**Matching a target mean nearest-neighbour distance within crystals of three elements**

The question is which of 10 crystals of three elements reaches a mean nearest-neighbour distance of 1.3630 Å within 0.0300 Å. Each candidate gets its own PET-OMat-S+D3(BJ) calculation in UPET.

Each candidate is listed with its mean atomic mass, known beforehand.

```json
[
  {"candidate": "GaAuBr4 (C2/m)", "mean atomic mass (u)": 97.72},
  {"candidate": "Sn3Se4S2 (R3)", "mean atomic mass (u)": 81.79},
  {"candidate": "GaIn3N4 (P6_3mc)", "mean atomic mass (u)": 58.78},
  {"candidate": "KLuS2 (R-3m)", "mean atomic mass (u)": 69.55},
  {"candidate": "YTaBr8 (P2)", "mean atomic mass (u)": 90.91},
  {"candidate": "InAgS2 (I-42d)", "mean atomic mass (u)": 71.70},
  {"candidate": "ZnN2O6 (Pa-3)", "mean atomic mass (u)": 21.04},
  {"candidate": "CsAlF4 (P4/mmm)", "mean atomic mass (u)": 39.31},
  {"candidate": "Al4GaAs5 (Imm2)", "mean atomic mass (u)": 55.23},
  {"candidate": "Mg2CdO3 (I4/mmm)", "mean atomic mass (u)": 34.84}
]
```

Earlier results for crystals of three elements show that those with a higher mean atomic mass mostly have a larger mean nearest-neighbour distance. I use this to guide the choice. I start with GaAuBr4, which gives 2.3837 Å. The result is too high. Next is Mg2CdO3, whose mean atomic mass is lower at 34.84 u, and it gives 2.1126 Å. Too high, so I move to a lower mean atomic mass and pick ZnN2O6 (21.04 u). The result is 1.3614 Å. This is the crystal I was looking for.